Target: a mean nearest-neighbour distance of 2.920 Å ± 0.002 Å for Zr2Au (I4/mmm). The setting varied is thickness of a film with (001) faces, and each run is an LDA calculation in VASP. The available settings are limited to 5.7, 11.4, 17.1 and 22.8 Å.

A first calculation at 17.1 Å returns 2.916 Å.

The result is under the target, but one run alone gives no direction. At 22.8 Å, the value is 2.920 Å. This is within the tolerance of the target, so the search ends here.